The study seeks the pressure at which GeC (P6_3/mmc) has a change in volume per atom of −4.6 %, within 0.2 %. We run r2SCAN+D3(BJ) in VASP 6.6.1 to find it. Runs are available at 0.5, 1, 1.5 and 2 GPa and at no other setting.

At 1 GPa, the first calculation yields −3.1 %. Since the value exceeds the target and one run gives no direction, we add a run at 1.5 GPa. It returns −4.6 %. The value is close enough to the target, so the search concludes after two runs.